**Finding the biaxial strain in the (001) plane that gives Nb4SiCN2 (C2/m) a chosen density**

Using LDA in SIESTA, we look for the biaxial strain in the (001) plane at which Nb4SiCN2 (C2/m) reaches a density of 6.76 g/cm³, allowing a deviation of 0.02 g/cm³. It is worth keeping in mind that the runs are limited to a fixed set of settings, namely 0, +1.5, +3 and +4.5 %.

Our first run is at 0 %. It gives 7.03 g/cm³. Our current result is too high. We know from physics that stretching a crystal usually lowers its density. This points to +3 % as the next setting, and the calculation gives 6.76 g/cm³. Since this lies within the tolerance, no further runs are needed. In total the search took two runs.